I searched for the strain along [0001] under uniaxial stress at which the maximum zone-centre phonon frequency without LO shift of GaAlN2 (P3m1) is 695.45 cm⁻¹, give or take 2.00 cm⁻¹, using PBEsol in VASP 6.6.1. Only -2.4, -1.2, 0, +1.2 and +2.4 % are available as settings for these runs.

The first run, at +2.4 %, gave 675.67 cm⁻¹. After the first result came back too low at an end of the range, the search could only go one way. +1.2 % was next in line and returned 687.89 cm⁻¹. Drawing a straight line through the last two results puts the target near +0.5 %, so I went to the closest setting, 0 %, and got 699.54 cm⁻¹. Neither of the adjacent settings 0 % and +1.2 % gets within the tolerance, although 695.45 cm⁻¹ lies between what they give. The best of them is 0 %, with 699.54 cm⁻¹. By linear interpolation the target would be reached at about +0.4 %, which is not one of the available settings.